The task is to find which of 8 crystals of space group Cm has a minimum direct gap of 1.917 eV, within 0.100 eV. We calculate the minimum direct gap for one candidate at a time with TPSS in VASP. Each candidate comes with a known mean atomic mass, listed below.

| candidate | mean atomic mass (u) |
|---|---|
| Al5As4P | 46.6 |
| AlIn2As2P | 72.9 |
| ScAl3O6 | 22.2 |
| Y2GaN3 | 48.3 |
| Ga5As4P | 67.9 |
| ScIn3O6 | 48.5 |
| Sc3InO6 | 34.6 |
| ScGa3O6 | 35.0 |

Within crystals of space group Cm, earlier results link the two properties. Crystals with a higher mean atomic mass mostly have a smaller minimum direct gap, and we pick the next candidate with this in mind.

The first candidate is Sc3InO6, and its minimum direct gap comes out as 3.697 eV. The value is above the target, so we go to a higher mean atomic mass. ScIn3O6, with 48.5 u, gives 1.864 eV. Its value is close enough to 1.917 eV, which makes it the crystal we wanted. The search took two runs.